Of 14 crystals of space group R-3m, I want the one whose minimum optical phonon frequency is 131.47 cm⁻¹, within 4.00 cm⁻¹. Calculations with PET-OMAD-S+D3(BJ) in UPET 0.3.1 are done for one candidate at a time.

For all candidates the mean atomic mass is known in advance:

```
candidate,mean atomic mass (u)
Sb2Te2Se,116
YScGa2N4,41
Sb2TeSe2,106
Y3Sc2N5,43
YScAl2N4,30
Sb2S3,68
SiGe5N8,36
Bi2S3,103
Sc5Al2N7,27
YInN2,58
ScAl2GaN4,28
Hf3Ge3N8,62
ZrRuN2,55
ScInN2,47
```

For crystals of space group R-3m, those whose mean atomic mass is higher have mostly had a minimum optical phonon frequency that is lower, according to earlier results. That guides which candidate comes next. SiGe5N8 is calculated first and gives 153.79 cm⁻¹. Above target. The next choice is ScInN2, with a higher mean atomic mass of 47 u, giving 157.93 cm⁻¹. The result for ScInN2 moved away from the target, against the rule of thumb, so mean atomic mass is not all that matters. The search continues. Since the value is too high, a higher mean atomic mass is needed. Sb2S3 has 68 u and gives 55.47 cm⁻¹. The last two results, on a straight line, call for a mean atomic mass near 52 u. ZrRuN2 comes closest with 55 u and gives 154.82 cm⁻¹. A straight line through the last two results puts the target at a mean atomic mass of about 58 u. Of those left, YInN2 comes nearest (58 u). It gives 128.95 cm⁻¹. So this is the crystal that fits the target of 131.47 cm⁻¹. The search ends after five runs.